To answer at which biaxial strain in the (0001) plane the in-plane stress of LaAl2Ge2 (P-3m1) reaches 1.6 GPa within 0.2 GPa, runs with PBE in CP2K 2026.2 are carried out. Within this work, runs are possible at -1.5, -0.75, +0.75 and +1.5 % and at no other settings.

Starting at -1.5 %, the calculation gives -1.6 GPa. It is known that more stretching needs more tensile stress. With the present value too low, the next run therefore uses +0.75 %, which yields 0.7 GPa. A straight line through the last two runs reaches the target at about +1.63 %. The nearest available setting is +1.5 %, and it gives 1.5 GPa. With this value inside the tolerance, the search is complete after three runs.